### Finding a crystal with a target transverse speed of sound among crystals of space group P-43m

We look for a crystal among 10 crystals of space group P-43m with a transverse speed of sound of 5.55 km/s, to within 0.10 km/s. Each candidate is calculated separately, using PBE in Quantum ESPRESSO. For each candidate, the mean nearest-neighbour distance is already available from earlier calculations. The values are as follows.

| candidate | mean nearest-neighbour distance (Å) |
|---|---|
| B4P3N | 1.80 |
| In3BP4 | 2.26 |
| Si7Sn | 2.41 |
| GaB3P4 | 2.06 |
| Zn3CdO4 | 2.04 |
| ZnCd3O4 | 2.09 |
| Mg3ZnSe4 | 2.54 |
| Al4P3N | 2.14 |
| Al3InN4 | 1.95 |
| Zr4Co4Bi3Sb | 2.67 |

In earlier results for crystals of space group P-43m, the transverse speed of sound has mostly been lower where the mean nearest-neighbour distance is larger, so the mean nearest-neighbour distance serves as a guide for picking candidates. Our first calculation, for Zr4Co4Bi3Sb, gives a transverse speed of sound of 2.66 km/s. That is too low, so the next candidate has a smaller mean nearest-neighbour distance: In3BP4, with 2.26 Å. It gives 2.96 km/s. The target lies above this result, so the search continues with Al3InN4, which has a smaller mean nearest-neighbour distance of 1.95 Å. It yields 4.67 km/s. Since the value is too low, we pick B4P3N, whose mean nearest-neighbour distance is smaller at 1.80 Å. The calculation gives 7.72 km/s. After four runs, the workflow stops without finding a suitable crystal. The earlier results and the search rule point to a mean nearest-neighbour distance between 1.80 Å and 1.95 Å. No candidate left to try lies in that interval, and the nearest value we obtained was 4.67 km/s, for Al3InN4.